Looking through crystals of space group Pmm2 for a set value of density

We have 12 crystals of space group Pmm2 and want the one whose density is 6.7 g/cm³, give or take 0.2 g/cm³. Using PBE in VASP 6.6.1, we compute the density candidate by candidate.

We start from the known mean atomic mass of each candidate:

```
candidate    mean atomic mass (u)
CrNi6Mo                        63
HfTi2NbSi4                     60
Zr2PdPtSiGe                    97
AlIn3Sb3As                    101
AlGaBiN                        80
Zn3In                          78
HfTiSiGe                       82
Al3BN4                         18
AlGaInN3                       42
ZrGeSn2O8                      44
Al3InSbAsP2                    57
Nb3VP4                         57
```

Earlier results give a guide for crystals of space group Pmm2: when the mean atomic mass is higher, the density is mostly higher as well.

1. The first candidate, Zr2PdPtSiGe, comes out at 8.3 g/cm³.
2. Above the target, so we choose Zn3In, whose mean atomic mass of 78 u is lower, and obtain 6.8 g/cm³.

Close enough to 6.7 g/cm³. This crystal is the one we were after.